# On the choice of strain along [1-100] under uniaxial stress for a specified transverse strain in ScAlN2 (R3m)

The target is a transverse strain of 0.3 % for ScAlN2 (R3m), with a tolerance of 0.1 %. The strain along [1-100] under uniaxial stress is varied between runs, each calculated with PET-MAD-S 1.6 in UPET. At settings other than -1.6, -0.8, +0.8 and +1.6 %, no runs could be done.

Starting at +1.6 %, one obtains -0.4 %.

It is known that a crystal that is stretched in one direction usually shrinks across it. With the current value too low, the search therefore moves to -0.8 %, where the result is 0.2 %. Since this value satisfies the tolerance, the search terminates after two runs.